**Finding the biaxial strain in its plane that gives ZrSnN2Cl2 (single layer) the film height we want**

Suppose we want the film height of ZrSnN2Cl2 (single layer) to be 6.44 Å, give or take 0.02 Å. What biaxial strain in its plane is needed? Calculations with CHGNet 0.3.0, using the chgnet package, will tell us. You cannot pick any setting you like, though. A run can be carried out at -2, -1, 0, +1 and +2 % only.

At +1 %, the first run comes out at 6.26 Å. That is too low, and a single run cannot tell us which way to go, so we make a second run at −1 %. It gives 6.39 Å. Using a linear estimate based on the last two runs, the target should lie at about −1.8 %. We try −2 %, the nearest available setting, which gives 6.48 Å. The search stops here without a setting that works. For −2 % and −1 %, which sit side by side among the available settings, the results lie either side of 6.44 Å but both fall outside the tolerance. The better of the two is −2 %, at 6.48 Å. A straight line between them crosses the target at about −1.6 %.